# Finding the pressure that gives BAs (zinc blende) a chosen elastic constant C44

For BAs (zinc blende), the task is to find the pressure at which the elastic constant C44 equals 164.3 GPa to within 1.0 GPa. The runs below are PBEsol calculations done in Quantum ESPRESSO. The set of allowed settings is limited to 0, 4, 8, 12 and 16 GPa.

We start at 0 GPa. This gives 150.0 GPa.

The first run used a setting at one end of the range, and its value came out too low. Only settings on one side remain, so the next run uses 8 GPa. It gives 164.2 GPa.

Since this is close enough to 164.3 GPa, the search is complete.